This section describes a search for the pressure that brings the shear modulus of ZrC (rock salt) to 180.8 GPa, within a tolerance of 0.5 GPa. All runs used PBEsol in VASP. The setting can take only the values 0, 1.5, 3 and 6 GPa, and no other values were available for the calculations.

A first run at 0 GPa gives 171.6 GPa. Because the first run was made at an extreme setting and its value came out too low, the search can move in one direction only. With 1.5 GPa, the result is 174.0 GPa. The linear estimate based on the last two runs is about 5.7 GPa. At 6 GPa, the nearest setting available, the result is 180.9 GPa. The run at 6 GPa gives 180.9 GPa, which is close enough to 180.8 GPa. This took three runs in all.